Searching among lead-doped crystals for a given substitution energy

Which of 12 lead-doped crystals has a substitution energy of 1.6 eV, within 0.3 eV? We calculate the substitution energy for one candidate at a time, using PBEsol in VASP 6.6.1. Earlier calculations give the change in volume per atom of each candidate. The table below lists these values.

| candidate | crystal structure | defect | change in volume (%) |
|---|---|---|---|
| MgNi2Sb | Heusler | Pb-doped, cell of 32 atoms | 0.73 |
| TlPt5Si | P4/mmm | Pb-doped, +2.25% biaxial strain in the (001) plane, cell of 28 atoms | 0.19 |
| Mo | bcc | Pb-doped, cell of 32 atoms | 1.33 |
| Nb3Bi | Pm-3n | Pb-doped, cell of 32 atoms | -0.01 |
| La2BiO2 | I4/mmm | Pb-doped, cell of 25 atoms | 0.62 |
| Lu2O3 | P-3m1 | Pb-doped, −1.5% biaxial strain in the (0001) plane, cell of 30 atoms | 1.30 |
| GaInAu | half-Heusler | Pb-doped, cell of 24 atoms | 1.14 |
| Sr2ZrSnO6 | I4/m | Pb-doped, cell of 30 atoms | 0.24 |
| Al3Ag | Cmmm | Pb-doped, cell of 32 atoms | 2.77 |
| GaIn2P3 | P3m1 | Pb-doped, cell of 24 atoms | 2.12 |
| BN | zinc blende | Pb-doped, cell of 54 atoms | 6.34 |
| AuSn | NiAs type | Pb-doped, cell of 32 atoms | 2.50 |

We can make use of earlier results for lead-doped crystals. In those, the change in volume per atom and the substitution energy mostly rise together, so a larger change in volume per atom points to a higher substitution energy.

We start the search with Pb-doped Nb3Bi and obtain 0.3 eV. The value is below the target. We therefore choose Pb-doped La2BiO2, which has a larger change in volume per atom of 0.62 %, and obtain 0.7 eV. Drawing a straight line through the last two results, we expect the target near a change in volume per atom of 2.04 %. The closest remaining candidate is Pb-doped GaIn2P3 at 2.12 %, and it gives 1.5 eV. That value is near enough to the target, and we stop here with this crystal.